## Which biaxial strain in the (0001) plane gives NbReSe2S2 (P-6m2) the wanted strain normal to the plane

I looked for the biaxial strain in the (0001) plane that gives NbReSe2S2 (P-6m2) a strain normal to the plane of −0.818 %, allowing 0.080 % either way. The calculations use optB88-vdW in CP2K. The available runs cover -3, -1.5, +1.5 and +3 % and nothing in between.

I start at −1.5 % and get 0.380 %.

At this point the value was too high, and it is known that a crystal that is stretched in a plane usually gets thinner across it. Following that, I tried +3 %, which gave −0.793 %. This result meets the target within the tolerance, and two runs were enough.